Adjustment of the lattice parameter c of W2MoN3 (I4/mmm) by variation of the pressure

The lattice parameter c of W2MoN3 (I4/mmm) is to be brought to 14.65 Å, within 0.01 Å, by choice of the pressure. Runs at several settings are calculated with r2SCAN in the unnamed plane-wave code. Runs may be carried out at 0, 2, 4 and 6 GPa, and at no other settings.

First, 0 GPa is tried. This gives 14.69 Å.

Because pressure usually shortens the lattice parameters, a value that is too high indicates on which side the next setting should lie. The setting 4 GPa was taken and yielded 14.62 Å.

The last two runs are joined by a straight line, which meets the target at about 2.3 GPa. The nearest setting, 2 GPa, gives 14.65 Å.

The result lies close enough to the target, and no further runs are needed. In total, three runs were made.

The table below lists every run described above, in the order in which it was performed.

| pressure (GPa) | c (Å) |
|---|---|
| 0 | 14.69 |
| 4 | 14.62 |
| 2 | 14.65 |